The aim is the thickness of a hydrogen-capped film with (110) faces at which the electron affinity of SiGe (zinc blende) comes to 2.70 eV, within 0.04 eV. The runs use r2SCAN in GPAW. Calculations are available only at 4, 9.9, 15.9 and 21.8 Å.

Starting at 9.9 Å, the value is 3.33 eV. This is too high, and a single run does not show which way to go. A second run at 21.8 Å gives 3.55 eV. The last step went the wrong way. The next run, on the other side at 4 Å, gives 2.71 eV. The value falls within the tolerance, and no further runs are needed.